# Matching a wanted minimum direct gap within a set of crystals that contain molybdenum

Among 9 crystals that contain molybdenum, we look for one whose minimum direct gap is 1.49 eV, to within 0.03 eV. Each candidate is calculated separately with r2SCAN+D3(BJ), using VASP.

Earlier calculations provide the formation energy of every candidate, which we collect here.

| candidate | structure | formation energy (eV/atom) |
|---|---|---|
| Mo4Se5S3 | Cm | -0.8632 |
| WMoSe2S2 | P-6m2 | -0.8223 |
| WMo2Se3S3 | Cm | -0.8624 |
| W3MoTe2Se6 | Pmm2 | -0.5023 |
| W3MoTeS7 | Cm | -0.8716 |
| W2MoSeS5 | Cm | -0.9440 |
| WMoS4 | P-6m2 | -1.0183 |
| WMoTeSe3 | C2/m | -0.5516 |
| W2Mo2TeSe7 | Pm | -0.6139 |

Earlier results for crystals that contain molybdenum show that those with a higher formation energy mostly have a smaller minimum direct gap. We use this to guide the choice of candidates.

1. We start the search with W2MoSeS5 and obtain 1.63 eV.
2. This is too high, so we turn to a crystal with a higher formation energy: Mo4Se5S3, whose formation energy is -0.8632 eV/atom. It gives 1.58 eV.
3. That lies above the target, so we look for a higher formation energy. The choice is WMoSe2S2, whose formation energy is -0.8223 eV/atom, and the result is 0.67 eV.
4. A linear estimate gives a formation energy of about -0.8592 eV/atom. Among the remaining candidates, WMo2Se3S3 comes closest at -0.8624 eV/atom. It gives 1.53 eV.

At this point the search has found no crystal that fits. The wanted formation energy should lie between -0.8624 eV/atom and -0.8223 eV/atom, as the results and the guiding rule indicate, and no candidate left to try lies in that range. Across four runs, the closest value was 1.53 eV, for WMo2Se3S3.